## Finding the pressure at which Fe2SiSn (P-6m2) reaches a target density

The density of Fe2SiSn (P-6m2) is to reach 7.277 g/cm³, within 0.030 g/cm³, by a suitable choice of pressure. Calculations with CHGNet 0.3.0 in the chgnet package find it. Runs are possible only at 0, 3, 6 and 9 GPa.

Start at 0 GPa: the result is 7.101 g/cm³. The value is too low. We know that pressure raises the density, so 6 GPa is the setting to try, and it yields 7.444 g/cm³. By a straight line through the last two runs, the target lies at about 3.1 GPa. Running 3 GPa, the closest available, yields 7.287 g/cm³. This is within the tolerance, and the search stops here, after three runs.